This search looked for a crystal among 12 crystals of space group C222 that contain tin with a volume per atom of 24.2 Å³, within 0.5 Å³. The volume per atom was computed one candidate at a time, with PBEsol in the unnamed plane-wave code. The following table lists the candidates with their mean atomic mass, which did not need to be calculated.

| candidate | mean atomic mass (u) |
|---|---|
| AuSn2Bi2 | 170.47 |
| Ge2SnO6 | 40.00 |
| Sn9Pb3O16 | 69.50 |
| AuSn2Sb2 | 135.58 |
| CuAgSn8 | 112.11 |
| Ti3SnO8 | 32.53 |
| AuPtSn8 | 134.17 |
| HfSn3O8 | 55.22 |
| Ti2SnO6 | 34.49 |
| AgAuSn8 | 125.45 |
| InSn | 116.76 |
| NiCuSn8 | 107.19 |

Since earlier results for crystals of space group C222 that contain tin mostly paired a higher mean atomic mass with a larger volume per atom, this was used to decide which candidate to try.

First, AgAuSn8 was calculated, giving a volume per atom of 24.9 Å³. To bring the value down, a candidate with a lower mean atomic mass was needed. The choice was InSn, at 116.76 u, and its result was 26.7 Å³. Contrary to the rule of thumb, the result for InSn was further from the target. So the mean atomic mass was not all that counted, and I carried on with the search. Because the result was too high, the search turned to a lower mean atomic mass. NiCuSn8, with a mean atomic mass of 107.19 u, gave 22.7 Å³. The last two results, joined by a straight line, pointed to a mean atomic mass of about 110.78 u. The next candidate was therefore CuAgSn8, with 112.11 u, and it gave 24.1 Å³. This matched the target of 24.2 Å³, and the search was stopped.